Which of these 8 films with (110) faces has an electron affinity of 4.061 eV, within 0.050 eV? The electron affinity is calculated with PBE+D3 in SIESTA, one candidate at a time. The band gap of each candidate comes from earlier calculations and is collected in the following table.

```
candidate      crystal structure                    film  band gap (eV)
CdO(110)             zinc blende                   7.3 Å          0.758
AlN(110)             zinc blende                   7.7 Å          2.365
InSb(110)            zinc blende                   7.0 Å          0.357
CdS(110)             zinc blende                  12.4 Å          1.683
ZnSe(110)            zinc blende                  15.9 Å          1.748
Zn5Se3O2(110)                  –  10 Å, O at the surface          0.553
H4BrN(110)                 P-43m                  11.2 Å          4.013
Zn5Se3S2(110)                  –  10 Å, S at the surface          1.945
```

Earlier results for films with (110) faces show that those with a larger band gap mostly have a smaller electron affinity, which helps guide the choice.

A first calculation for Zn5Se3S2(110) yields an electron affinity of 3.777 eV. That is below the target. Next comes CdS(110), with a smaller band gap of 1.683 eV, and it gives 4.217 eV. From a straight line through the last two points, the target corresponds to a band gap of roughly 1.776 eV. Among the remaining crystals, ZnSe(110) with 1.748 eV comes closest. It gives 4.099 eV. This crystal is within the tolerance, and the search is complete.